For AlGa2As3 (I-4m2), the strain along [100] under uniaxial stress is sought at which its lattice thermal conductivity at 300 K comes to 27.7 W/(m K), within 0.1 W/(m K), by means of PBEsol calculations performed with GPAW 26.7.0. Calculations are available only at 0, +0.75, +1.5 and +2.25 %, so the answer can be given only in terms of these settings.

The first run, at 0 %, gives 29.2 W/(m K). With the first run at one end of the range producing a value that was too high, only settings lying on one side were left to examine. Of these, +1.5 % came next, and the result was 28.2 W/(m K). The last two runs, joined by a straight line, suggest that the target lies at about +2.25 %. The next run therefore uses +2.25 %, the nearest setting available, and gives 27.8 W/(m K). No further calculation is required, as this result already lies within the tolerance.